Strain along [010] under uniaxial stress as a means of setting the volume per atom of Pd3Rh3Bi5Sb (Cm)

Using VASP and PBE, a series of runs was performed on Pd3Rh3Bi5Sb (Cm) to locate the strain along [010] under uniaxial stress at which its volume per atom equals 22.236 Å³ within 0.010 Å³. The setting may take the values -1.2, 0, +1.2 and +2.4 % and no others.

The first run, at 0 %, gives 22.107 Å³. So far the value is too low. It is known that stretching a crystal usually gives it more volume. The search therefore continues with +1.2 %, and the result is 22.170 Å³. The last two runs, joined by a straight line, point to approximately +2.5 %. At +2.4 %, the closest available setting, the value is 22.241 Å³. The tolerance is satisfied with this run, which concludes the search after three runs.